The target is a density of 6.755 g/cm³ ± 0.020 g/cm³ for BiSb3Se6 (R3m). The biaxial strain in the (0001) plane is varied and each setting is evaluated with LDA in CP2K 2026.2. Calculations are available only at the following settings: -4.5, -3, -1.5 and 0 %.

The first setting, −4.5 %, yields 7.005 g/cm³. The result so far is too high. Given that stretching a crystal usually lowers its density, −1.5 % is chosen next and yields 6.796 g/cm³. Since the previous step was too small, the next setting is 0 %, with 6.696 g/cm³. No setting meets the tolerance. The target of 6.755 g/cm³ lies between the results for −1.5 % and 0 %, which are neighbouring settings, but neither result is close enough. The closest is −1.5 %, at 6.796 g/cm³. Linear interpolation between the two places the target at about −0.9 %.